# Finding the pressure that gives CoSi2 (fluorite) the wanted Fermi velocity

Using r2SCAN in GPAW, we look for the pressure at which CoSi2 (fluorite) has a Fermi velocity of 8.10 ×10⁵ m/s, give or take 0.02 ×10⁵ m/s. The settings we can compute are limited to 0, 5, 10 and 15 GPa.

We start at 0 GPa, which gives 7.80 ×10⁵ m/s. A first run at the outermost setting gave a value that was too low. The only way to go from there is toward the other end, so we tried 10 GPa next and got 8.06 ×10⁵ m/s.

The direction was right, the distance too short. A run further along at 15 GPa gives 8.17 ×10⁵ m/s. Between 10 GPa and 15 GPa the result crosses the target of 8.10 ×10⁵ m/s, but there is no setting between them to try, and neither result is within the tolerance. The best we have is 10 GPa, at 8.06 ×10⁵ m/s. A linear estimate puts the crossing near 11.8 GPa.